Aim: among 12 crystals of three elements, find one with a band gap of 3.7 eV, within 0.1 eV. Candidates are calculated one by one with PBEsol in Quantum ESPRESSO. The crystal structures were relaxed beforehand with PBE.

Listed below, the mean atomic mass of every candidate, known beforehand.

| candidate | structure | mean atomic mass (u) |
|---|---|---|
| Sc3AlO6 | Cm | 26 |
| HfSi5N8 | R-3m | 31 |
| AlGa2N3 | P3m1 | 35 |
| AlGa5P6 | P3m1 | 47 |
| Al2GaN3 | P3m1 | 28 |
| W3MoO12 | R-3 | 52 |
| MnCr2O4 | spinel | 32 |
| Mg2InAu | Pmm2 | 90 |
| BaIr2B2 | I4/mmm | 109 |
| HfSnO4 | P-4m2 | 60 |
| TaVO5 | Pmc2_1 | 45 |
| LiIO4 | I4_1/a | 33 |

Guide for the search: in crystals of three elements, earlier results pair a higher mean atomic mass mostly with a smaller band gap. The first candidate, AlGa2N3, gives 2.1 eV. Since the value is below the target, Sc3AlO6 follows, with its lower mean atomic mass of 26 u. It gives 3.6 eV. That matches the target within tolerance. The search ends with this crystal.